Using UPET 0.3.1 with PET-OMat-S, we search for the biaxial strain in the (001) plane giving HfTi2N2O (I4mm) a density of 8.511 g/cm³, within 0.030 g/cm³. We can run at -4.5, -3, -1.5 and 0 % only.

Starting at 0 %, the calculation yields 8.344 g/cm³. The value so far is too low. Since stretching a crystal usually lowers its density, the next run uses -3 %, which gives 8.716 g/cm³. Next, a linear estimate: about -1.3 %. The nearest available setting is -1.5 %, and it gives 8.532 g/cm³. The target of 8.511 g/cm³ is thus met within the tolerance after three runs.